At which strain along [001] under uniaxial stress does the volume per atom of CrMoBi4 (P2) reach 25.48 Å³, within 0.02 Å³? Calculations with PBEsol in the unnamed plane-wave code answer this. The accessible settings are limited to 0, +1, +2 and +3 %.

A first run at 0 % yields 25.29 Å³.

Because stretching a crystal usually gives it more volume, a value that is too low calls for a move to +2 %. That setting gives 25.49 Å³.

This meets the target within the tolerance, and no further runs are needed.

Interpolated between runs, 25.48 Å³ corresponds to about +1.90 %.